**Finding the pressure that gives Ba2Sn3PbO9 (P4/mmm) a chosen change in volume per atom**

Using r2SCAN in VASP 6.6.1, we look for the pressure that brings the change in volume per atom of Ba2Sn3PbO9 (P4/mmm) to −5.326 %, within 0.200 %. Any answer must be taken from the settings that can actually be run, which are 2.5, 5, 7.5 and 10 GPa.

The search begins with a run at 5 GPa, giving −2.830 %. That is too high, and a single run does not show which way to go, so a second run is made at 7.5 GPa. It gives −4.087 %. On a straight line through the two most recent points, the target would be met at about 10.0 GPa. The closest available setting, 10 GPa, gives −5.253 %. The result lies within the tolerance, which ends the search after three runs.

All of the runs above are collected in the following table, in the order in which they were made.

```
pressure (GPa),change in volume (%)
5,-2.830
7.5,-4.087
10,-5.253
```